### Mean nearest-neighbour distance of Nb (bcc) as a function of share of Nb replaced by Fe

We look for the share of Nb replaced by Fe that brings the mean nearest-neighbour distance of Nb (bcc) to 2.567 Å (tolerance 0.010 Å), calculating with MEAM in LAMMPS 22 Jul 2025. Settings available for runs: 0, 25, 50 and 75 %. Intermediate values are not covered.

A first run at 0 % yields 2.860 Å. 50 % is tried next and gives 2.668 Å. It was the only direction left, because the first run used an extreme setting and its value was too high. The last two runs, joined by a straight line, point to about 76 %. The closest setting we can use is 75 %, giving 2.571 Å. This is within the tolerance, so the search ends.